At which pressure does the mean nearest-neighbour distance of SrCaSn2O6 (Fm-3m) reach 2.188 Å, within 0.002 Å? Calculations with PET-MAD-S 1.6 in UPET 0.3.1 can answer this. Runs were possible at a fixed set of settings only. These were 0, 2.5, 5 and 7.5 GPa.

The first run is at 5 GPa. It gives 2.167 Å.

The current value is too low. Here the physics helps, since pressure usually brings the atoms closer together. The next setting is therefore 0 GPa. It gives 2.188 Å. The target is reached, and the search ends after two runs.